For CoTe2 (single layer), the biaxial strain in its plane giving a work function of 4.75 eV within 0.01 eV is sought through revPBE calculations in Quantum ESPRESSO. Before the present calculations, each structure was relaxed with PBE. Within this study, simulations are restricted to -1, 0, +1 and +2 %.

Starting from +1 %, the result is 4.82 eV. This is too high, and one run does not indicate the direction, so a second run at -1 % follows. It gives 4.74 eV. Since this matches the target of 4.75 eV within the tolerance, no further runs are needed. By interpolation, a value of exactly 4.75 eV lies at about -0.75 %.